The target is a Debye temperature of 232 K, with a tolerance of 10 K. There are 11 crystals that contain indium to choose from. Each Debye temperature comes from a MACE-MPA-0 calculation in MACE 0.3.16. The following values of the mean nearest-neighbour distance were calculated earlier. There is one per candidate.

| candidate | mean nearest-neighbour distance (Å) |
|---|---|
| AlGa3In2Sb6 (P31m) | 2.71 |
| GaIn2SbAs2 (P-3m1) | 2.82 |
| Al2In2Sb3As (Cmm2) | 2.64 |
| InCuPt (half-Heusler) | 2.61 |
| LiMg6InO8 (P4/mmm) | 2.09 |
| Sc3Zn2InO8 (R-3m) | 2.08 |
| Al8In2Sb2As3P5 (Cm) | 2.44 |
| AlGaInSbAs2 (C2) | 2.56 |
| Li3In (Fm-3m) | 2.90 |
| GaIn3As4 (P-43m) | 2.58 |
| GaIn3Cu4O8 (P2/m) | 1.93 |

The choice of candidate relies on earlier results for crystals that contain indium. In those results, the Debye temperature is mostly lower where the mean nearest-neighbour distance is larger.

1. Candidate one is InCuPt. Its calculated Debye temperature is 118 K.
2. The value is too low. The next crystal, Al8In2Sb2As3P5, has a smaller mean nearest-neighbour distance of 2.44 Å. The result is 341 K.
3. By a straight line through the last two results, the target lies near a mean nearest-neighbour distance of 2.52 Å. The next candidate is AlGaInSbAs2, with 2.56 Å. It gives 254 K.
4. A linear estimate from the last two results points to a mean nearest-neighbour distance near 2.59 Å. The closest remaining candidate is GaIn3As4 (2.58 Å). Its result is 228 K.

The search is complete after four runs. This crystal meets the target.